This entry seeks the strain along [0001] under uniaxial stress at which Ta3Nb2VN6 (P-6) has a density of 10.62 g/cm³. A deviation of 0.01 g/cm³ is accepted. The runs use PBE in VASP 6.6.1. Runs are available only at the following settings: -1, -0.5, 0, +0.5 and +1 %.

The search starts at 0 %. The value there is 10.66 g/cm³.

It is known that stretching a crystal usually lowers its density. The value reached so far is too high. The next run therefore uses +1 %. Its result is 10.59 g/cm³.

The last two runs define a straight line. It meets the target at about +0.57 %. At +0.5 %, the nearest setting, the value is 10.62 g/cm³.

The result matches the target of 10.62 g/cm³ within the tolerance. The search stops after three runs.